The question is which of 16 crystals that contain aluminium has a minimum direct gap of 1.433 eV, within 0.100 eV. I calculate the minimum direct gap with PBE in CP2K 2026.2, one candidate at a time. Earlier calculations give the formation energy for each candidate, listed below.

```
candidate    structure  formation energy (eV/atom)
AlBiSe3            R3c                       -0.49
SrHfAl2O6          R32                       -3.00
Al4GaIn2N7        Imm2                       -0.80
Al3Ga2As2P3       Imm2                       -0.49
Al2InSbAs2       I-4m2                       -0.28
LaAlSi2O7         C2/m                       -2.94
TaAlO4          I4_1/a                       -2.88
ScAl2Ga3P6        P3m1                       -0.58
Sc2AlN3             R3                       -1.62
Al6SbAs4P           R3                       -0.43
Y2Al3N5         I4/mmm                       -1.21
ScAlN2        I4_1/amd                       -1.52
Y2AlGa2InN6         P1                       -0.88
Sc2Al3BiO9        Cmmm                       -2.52
YAl3N4              Pm                       -1.32
MgZrAl2O6       P4/mmm                       -2.67
```

Among crystals that contain aluminium, a higher formation energy mostly goes with a smaller minimum direct gap, according to earlier results. That guides which candidate I try.

My first calculation is for Sc2AlN3 and gives 2.296 eV. The value is too high. Next is Y2AlGa2InN6, with a higher formation energy of -0.88 eV/atom, and it gives 2.240 eV. Too high, so I move to a higher formation energy. Al2InSbAs2 has -0.28 eV/atom and comes out at 0.481 eV. A straight line through the last two results puts the target at a formation energy of about -0.60 eV/atom. Of the crystals left, ScAl2Ga3P6 comes nearest (-0.58 eV/atom), and it gives 1.524 eV. This meets the target 1.433 eV within the tolerance, and the search ends with this crystal.